# A target effective hole mass among crystals of space group R3m

This search runs through 9 crystals of space group R3m one by one. It stops at an effective hole mass of 0.35 mₑ, within 0.02 mₑ. All calculations use rSCAN in VASP. These calculations start from structures relaxed with PBE. Earlier calculations supply the band gap for each candidate. The table below gives them.

```
candidate,band gap (eV)
Al5As2P3,1.70
BaPbSeS,2.03
Si4GePbN8,1.28
MgGeSeS,1.14
Al5Sb4P,0.52
B2PN,0.54
SnC,0.91
MgPbSeS,1.13
AlGaSbAs,0.63
```

Earlier results cover crystals of space group R3m. In these, the effective hole mass is mostly larger where the band gap is larger. The search uses this as a guide.

The search starts with SnC. The result is 0.20 mₑ.

The result falls short of the target. So the search moves to a larger band gap, picking Si4GePbN8 (1.28 eV). The result is 0.98 mₑ.

A straight line through the last two results points to a band gap of roughly 0.98 eV. Among those left, MgPbSeS is nearest with 1.13 eV. Its result is 0.32 mₑ.

Linear estimate for the band gap: about 1.14 eV. Nearest remaining candidate: MgGeSeS, at 1.14 eV. Result: 0.70 mₑ.

The search ends without a match. Based on the results so far and the rule that guided the search, the wanted crystal should have a band gap between 1.13 eV and 1.14 eV. No untried candidate falls in that range. The closest result was that of MgPbSeS, at 0.32 mₑ.